Calculations with PBEsol in VASP 6.6.1 are used to find the biaxial strain in the (001) plane at which the volume per atom of SiGe4 (Imma) comes to 22.93 Å³, within 0.08 Å³. The available runs cover -3, -1.5, 0, +1.5 and +3 % and nothing in between.

At 0 %, the first calculation yields 22.16 Å³. The value so far is too low. Since stretching a crystal usually gives it more volume, the next setting to try is +1.5 %, which gives 22.56 Å³. A linear estimate based on the last two runs lands at about +2.9 %, so the next run uses +3 %, the nearest available setting. It gives 22.95 Å³. With the target reached within the tolerance, no further runs are needed. In total the search took three runs.